We want to find the biaxial strain in the (001) plane at which the strain normal to the plane of TiO2 (Pbca) reaches -1.57 %, within 0.20 %. To answer this, we run calculations with PBEsol in GPAW 26.7.0. We can only run the calculations at -1.5, -0.75, +0.75 and +1.5 %.

At -1.5 %, our first run yields 1.58 %. So far the result is too high. We know that a crystal that is stretched in a plane usually gets thinner across it. This points to -0.75 %, which yields 0.80 %. A straight line through the last two runs reaches the target at about +1.53 %. The nearest available setting is +1.5 %, which gives -1.49 %. This lies within the tolerance of the target, so the search ends after three runs.